Here I looked for the strain along [0001] under uniaxial stress that gives AlBN2 (R3m) a band gap of 3.074 eV, allowing a deviation of 0.007 eV. All runs used PBEsol in VASP 6.6.1. One thing to be aware of is that the setting cannot be varied freely. Runs are possible at -1, -0.5, 0, +0.5 and +1 % and at no other values.

I started at +1 %, which gives 2.937 eV. Starting at an extreme setting has a useful consequence here: the value was too low, so every remaining candidate lies on the same side. The next run used 0 % and returned 3.010 eV. The last two points, joined by a straight line, hit the target at about -0.88 %. The nearest setting to that is -1 %, which comes out at 3.076 eV. At -1 % the result is 3.076 eV, which is within range of 3.074 eV. So the search ends here, after three runs.